For Y2ScAlO6 (R-3), we look for the strain along [0001] under uniaxial stress that brings the volume per atom to 10.885 Å³, allowing a deviation of 0.010 Å³, and we do so by running LDA calculations in CP2K. The calculations, however, can be carried out only at -1.6, -0.8, 0, +0.8 and +1.6 %, so any answer has to come from among these settings.

The first run, at 0 %, gives 10.856 Å³.

To correct a value that is too low, we use the fact that stretching a crystal usually gives it more volume. It points to +1.6 % as the next setting, for which we find 10.985 Å³.

The results at 0 % and +1.6 % bracket the target. We therefore run at +0.8 %, between the two, and obtain 10.920 Å³.

The target of 10.885 Å³ falls between the results for 0 % and +0.8 %, two adjacent settings, and neither is close enough to count. We therefore report the closer one, 0 %, with 10.856 Å³, and note that a linear estimate puts the target at about +0.36 %.